PBEsol calculations in VASP 6.6.1 are used to find the biaxial strain in its plane at which the maximum zone-centre phonon frequency without LO shift of GaInSe2 (single layer) equals 260.8 cm⁻¹ to within 0.5 cm⁻¹. Runs are available at -0.75, 0, +0.75 and +1.5 % and at no other settings.

Starting at 0 %, we get a result of 267.0 cm⁻¹.

The value lies above the target. One point does not show the direction of change, so we try +0.75 % next and get 263.7 cm⁻¹.

Drawing a straight line through the last two points puts the target near +1.41 %. We run the closest available setting, +1.5 %, and obtain 260.5 cm⁻¹.

This is within the tolerance, so the search is complete.